This entry searches 11 crystals that contain titanium for a formation energy of -1.3431 eV/atom, within 0.1000 eV/atom. Each candidate is calculated in turn with r2SCAN in VASP.

Earlier calculations provide these values of the mean nearest-neighbour distance:

```
candidate             mean nearest-neighbour distance (Å)
TiSi2Ge4SnO16 (Pmm2)                                1.840
TiV2WO8 (P2)                                        1.893
ZrTiPb2O6 (P4/mmm)                                  2.149
TiNi2Sn (Heusler)                                   2.629
BaTi2SnO6 (P4/mmm)                                  2.130
ZrTi3Nb2N6 (P3m1)                                   2.157
HfTi2VO8 (P-4m2)                                    1.953
Zr2HfTiN2 (Pm)                                      2.176
TiCrSiC (R3m)                                       2.148
ZrTiNb2Si4 (Pmm2)                                   2.607
TiPbBi2O6 (R3)                                      2.099
```

Earlier results for crystals that contain titanium show that a larger mean nearest-neighbour distance mostly goes with a higher formation energy. This guides the choice of candidates. The first candidate is HfTi2VO8. Its formation energy comes out at -3.2789 eV/atom. Below the target. The search turns to TiNi2Sn, whose mean nearest-neighbour distance is 2.629 Å, a larger value. Its result is -0.4440 eV/atom. Above the target. The search turns to ZrTiNb2Si4, whose mean nearest-neighbour distance is 2.607 Å, a smaller value. Its result is -0.4428 eV/atom. The result for ZrTiNb2Si4 moved away from the target, against the rule of thumb. The mean nearest-neighbour distance is not all that counts. Since the value is too high, the search moves to a smaller mean nearest-neighbour distance and takes Zr2HfTiN2 (2.176 Å), which yields -1.4057 eV/atom. The search ends with this crystal, after four runs. Its result is within the tolerance.